Finding the biaxial strain in the (100) plane for a set mean nearest-neighbour distance in Al4Ni3 (C2/m)

The search varies the biaxial strain in the (100) plane until the mean nearest-neighbour distance of Al4Ni3 (C2/m) matches 2.3798 Å within 0.0020 Å, using EAM in LAMMPS 22 Jul 2025. Runs are possible at -2.4, -1.2, 0, +1.2 and +2.4 % only.

At 0 %, the first calculation gives 2.3958 Å.
The current value is too high. It is known that stretching a crystal usually moves its atoms apart. This points the search to -1.2 %, and the run there gives 2.3810 Å.
This meets the target of 2.3798 Å within the tolerance, so no further run follows.